# Which of the crystals that contain aluminium reaches the target minimum direct gap

Using PBE in GPAW, we calculate the minimum direct gap of 14 crystals that contain aluminium one by one until one reaches 4.265 eV within 0.200 eV.

From earlier calculations, the formation energy of each candidate is known:

```
candidate,formation energy (eV/atom)
NbAlC2 (P6_3mc),0.0371
CdAl2O4 (spinel),-2.3950
BaAl2SnO6 (R32),-2.2640
La2LuAlO6 (R3),-3.1651
YAlO3 (P6_3/mmc),-3.2257
AlTlF4 (I4/mcm),-2.9436
ScAl2BP4 (P3m1),-0.3983
Ba2TaAlO6 (Fm-3m),-2.9582
SrHfAl2O6 (Imm2),-2.9907
Be2AlN2Cl (P-6m2),-0.7537
CaAl4PbSe8 (P422),-0.9961
AlB6Sb7 (R3),0.3543
ScAl2BAs4 (P3m1),-0.2440
La2YAl3O9 (Cmmm),-3.2108
```

Earlier work on crystals that contain aluminium shows the minimum direct gap mostly falling as the formation energy rises, so candidates with a higher formation energy are expected to have a smaller minimum direct gap.

1. The search starts with Be2AlN2Cl and yields 2.011 eV.
2. The value falls short, so we move to AlTlF4, with a lower formation energy of -2.9436 eV/atom. It returns 4.195 eV.

The search therefore ends with this crystal after two runs.